**Finding the strain along [100] under uniaxial stress that gives LaYAl2O6 (I-42m) the right density**

Calculations with PET-MAD-S 1.6 in UPET are used to track down the strain along [100] under uniaxial stress at which the density of LaYAl2O6 (I-42m) comes to 6.022 g/cm³, allowing a margin of 0.006 g/cm³. Because runs can only be performed at -3.6, -2.4, -1.2 and 0 %, the question comes down to choosing among these settings.

At 0 %, the opening run comes out at 5.981 g/cm³.
It is known that stretching a crystal usually lowers its density. Since the value found so far is too low, the search shifts accordingly to -1.2 %, where the result is 6.024 g/cm³.
That falls inside the tolerance, which brings the search to a close.